## Finding the biaxial strain in the (001) plane that gives PtSnTe2S2 (P2/m) the right strain normal to the plane

This search looks for the biaxial strain in the (001) plane that brings the strain normal to the plane of PtSnTe2S2 (P2/m) to -0.80 %, to within 0.20 %, using rev-vdW-DF2 in VASP 6.6.1. Because runs can only be performed at -2.4, -1.2, +1.2 and +2.4 %, the question comes down to choosing among these settings.

The search begins at -2.4 %, where the result is 1.80 %. It is known that a crystal that is stretched in a plane usually gets thinner across it. Since the value found so far is too high, the search shifts accordingly to -1.2 %, where the result is 0.87 %. On a linear estimate, the target lies at about +1.0 %. The nearest setting that can be used is +1.2 %, and it gives -0.76 %. That falls inside the tolerance, which brings the search to a close.